Which of 9 crystals that contain lithium has an elastic constant C33 of 63 GPa, within 5 GPa? The elastic constant C33 is calculated for one candidate at a time with PET-MAD-S 1.6 in UPET.

The following table gives the volume per atom of the candidates, taken from earlier calculations.

```
candidate	structure	volume per atom (Å³)
LiHfGe	I4/mmm	17.246
Li3AuI4	I4/mmm	27.494
Na4LiH5	I4/mmm	12.631
Li2AlInS4	I-4	21.321
Li3SI	R3	21.235
SrLiN	P4_2/mmc	18.031
Li2SbPO6	R-3	8.728
Li2AgSbO4	P-6m2	13.156
LiCu3Si2	P-3m1	14.171
```

For crystals that contain lithium, earlier results give a useful rule: when the volume per atom is larger, the elastic constant C33 is mostly lower. The choice below follows this rule. We start with LiHfGe, which gives 145 GPa. The value exceeds the target, so a crystal with a larger volume per atom comes next. For Li2AlInS4, with 21.321 Å³, the result is 64 GPa. This crystal meets the target of 63 GPa within the tolerance. The search ends here, after two runs.